Biaxial strain in the (0001) plane needed for a given density of Ga4SeS3 (P3m1)

The question is at which biaxial strain in the (0001) plane the density of Ga4SeS3 (P3m1) reaches 4.25 g/cm³, within 0.01 g/cm³. Calculations with PBE+D3(BJ) in VASP answer it. Runs are available only at -1.6, -0.8, 0, +0.8 and +1.6 %.

The search starts at +0.8 %. The result is 4.20 g/cm³.

So far the result is too low. Because stretching a crystal usually lowers its density, the search moved to 0 %. That run gave 4.24 g/cm³.

This is within the tolerance of the target, so the search stops.